Looking through crystals that contain cadmium for a crystal with a given volume per atom

We search 14 crystals that contain cadmium for one with a volume per atom of 9.3 Å³ to within 0.7 Å³, running r2SCAN calculations in VASP one candidate at a time.

We already have the mean atomic mass for all candidates, as listed below.

| candidate | structure | mean atomic mass (u) |
|---|---|---|
| CdPbTeS | R3m | 119.82 |
| Zn6Cd6Te2SeS9 | P31m | 70.39 |
| KCdCClO3 | P-6m2 | 35.28 |
| CdPb2Te3 | P-3m1 | 151.60 |
| CdPbP2 | P-4m2 | 95.39 |
| CdCS3 | R-3c | 44.12 |
| Cd4SeS3 | P-43m | 78.10 |
| Cd2SeS | Pmc2_1 | 83.96 |
| CdSnSe2 | P4/mmm | 97.27 |
| Cd3Pb3Se4S2 | P4mm | 111.57 |
| MgZnCd2O4 | R3m | 47.31 |
| Mg2CdH6 | Fm-3m | 18.56 |
| GaCdS2Cl | P2/m | 56.34 |
| Mg3Zn2Cd3Te8 | Pm | 97.61 |

For crystals that contain cadmium, earlier results suggest a simple guide: a higher mean atomic mass usually comes with a larger volume per atom.

We start with CdPbP2, whose volume per atom comes out as 27.1 Å³. With the result above the target, the next choice is Mg2CdH6, which has a lower mean atomic mass of 18.56 u. Its result is 9.3 Å³. That matches the target of 9.3 Å³, so this is the crystal we were looking for, found after two runs.